Among 8 crystals of space group Pc that contain nitrogen, we look for one whose longitudinal speed of sound is 5.762 km/s, allowing 0.090 km/s. Each candidate's longitudinal speed of sound is calculated in turn using MACE-MPA-0 in MACE.

Earlier calculations provide the volume per atom for each of the candidates, which we collect in the table below.

| candidate | volume per atom (Å³) |
|---|---|
| Mg2SiSnN4 | 12.63 |
| Cd2SiSnN4 | 14.11 |
| Zn2SiSnN4 | 12.27 |
| GaInAsN | 19.41 |
| TaNbN2 | 10.94 |
| Li2GeSnN2O2 | 12.50 |
| Mg2SiGeN4 | 11.52 |
| Zn2SiGeN4 | 11.23 |

For crystals of space group Pc that contain nitrogen, earlier results indicate that the volume per atom and the longitudinal speed of sound mostly move in opposite directions, with a larger volume per atom going with a lower longitudinal speed of sound. We let this guide the search.

The search starts with Mg2SiGeN4, for which the result is 8.682 km/s.

That is too high, so the next candidate should have a larger volume per atom: GaInAsN, with 19.41 Å³, which gives 4.288 km/s.

The value is too low. A smaller volume per atom should help, so we take Cd2SiSnN4, whose volume per atom is 14.11 Å³, and obtain 5.704 km/s.

This crystal satisfies the target of 5.762 km/s, which ends the search.